The search covers 11 crystals of four elements, and ends when a candidate with an effective electron mass of 0.15 mₑ, within 0.02 mₑ, is found. Each PBEsol calculation is done in VASP 6.6.1. Earlier calculations give the following minimum direct gap for the candidates:

```
candidate   structure  minimum direct gap (eV)
Na2Mg2SbP        P4mm                    0.821
Al2In2SbP3       Cmm2                    0.357
TaSn2BiO6        Amm2                    2.127
ZrTiCd2O6          R3                    2.392
Rb2MgC2O6        R-3m                    4.151
ZrGe2SnO8        Cmmm                    1.784
Zn6Te3Se2S         Pm                    0.900
Mg4Te2SeS       P-42m                    1.769
ScAl2In3N6       P3m1                    0.776
ZrGe2SnO8        Pmm2                    0.919
Ga4SbAs2P       I-42m                    0.464
```

In earlier results for crystals of four elements, those with a larger minimum direct gap have mostly had a larger effective electron mass. This trend, which holds for crystals of four elements, is used to guide the choice.

The first calculation, for Rb2MgC2O6, gives an effective electron mass of 1.22 mₑ. The value is above the target. The next candidate has a smaller minimum direct gap: ScAl2In3N6, at 0.776 eV, which gives 0.17 mₑ. With this result the crystal sought has been found, and the search ends.